KNaZn2F6 (Fm-3m): adjusting strain along [001] under uniaxial stress to reach a given density

The task in this entry is to find the strain along [001] under uniaxial stress at which the density of KNaZn2F6 (Fm-3m) comes to 3.684 g/cm³, with a tolerance of 0.005 g/cm³. I use PBE in VASP 6.6.1. Calculations can be done at -3, -1.5, 0, +1.5 and +3 % and at no other settings.

I start at −3 % and obtain 3.756 g/cm³. With the value too high at this point, I use the fact that stretching a crystal usually lowers its density. Accordingly I run −1.5 % next, which gives 3.732 g/cm³. From the last two runs, a straight line points to about +1.5 %. At +1.5 %, the nearest available setting, the result is 3.681 g/cm³. This result lies close enough to 3.684 g/cm³, and the search ends after three runs.